Among 12 crystals that contain selenium, we searched for one with a mean nearest-neighbour distance of 2.991 Å, within 0.020 Å, calculating one candidate at a time with UPET 0.3.1 at the PET-OMAD-S level.

The previously known mean atomic masses of the candidates are collected in the following table.

| candidate | structure | mean atomic mass (u) |
|---|---|---|
| Pb6TeSe2S3 | P4/mmm | 135 |
| SnSe | Pnma | 99 |
| ScZn2Se3F | P-6m2 | 62 |
| MgZn2CdSeS3 | Cm | 55 |
| Zn4Cd4TeSe3S4 | Pm | 75 |
| Ge2SnSe2S | P3m1 | 76 |
| Cd4Te3Se | P-43m | 114 |
| Cd6SeS5 | P31m | 76 |
| Cd5Se2S3 | Cm | 82 |
| GaInCu2Se4 | I-4 | 78 |
| Pb6SeS5 | P-3m1 | 124 |
| MgPb3Se2S2 | Cm | 108 |

In earlier results for crystals that contain selenium, crystals with a higher mean atomic mass mostly had a larger mean nearest-neighbour distance as well, which guides the selection here.

The search starts with GaInCu2Se4, which yields a mean nearest-neighbour distance of 2.420 Å. With the result below the target, we turned to Pb6TeSe2S3, whose mean atomic mass of 135 u is higher, and found 3.000 Å. The search therefore ends with this crystal, which is the one that was sought.